WSeS (P-6m2): which biaxial strain in the (0001) plane gives a band gap of 0.408 eV, to within 0.008 eV? Calculations with LDA in SIESTA 5.4.2 should answer this. Geometries: taken from a prior relaxation with PBE+D3(BJ). Calculations are limited to the settings -2.4, -1.2, 0, +1.2 and +2.4 %.

The first calculation, at 0 %, comes out at 0.538 eV.

That is above the target. With only one point the direction is unclear, so a second run at +2.4 %, giving 0.409 eV. This is close enough to 0.408 eV, so the search ends here, after two runs.